Using PBEsol in VASP 6.6.1, we look for the biaxial strain in the (100) plane that brings the minimum optical phonon frequency of NiSi (Pmmn) to 176.7 cm⁻¹, with a tolerance of 1.0 cm⁻¹. The available settings are limited to -2.4, -1.2, 0, +1.2 and +2.4 %.

Our first try is at 0 %, which gives 180.7 cm⁻¹. That is too high, and a single run doesn't tell us which way to go, so a second run is made at −1.2 %. It gives 186.7 cm⁻¹. A straight line through the last two runs reaches the target at about +0.8 %. The nearest setting available is +1.2 %, which gives 173.8 cm⁻¹. Between the neighbouring settings 0 % and +1.2 %, the results bracket the target of 176.7 cm⁻¹, but neither lies within the tolerance. So no available setting works here. The nearest is +1.2 %, giving 173.8 cm⁻¹, and a straight line between the two results suggests the target would be met at about +0.7 %.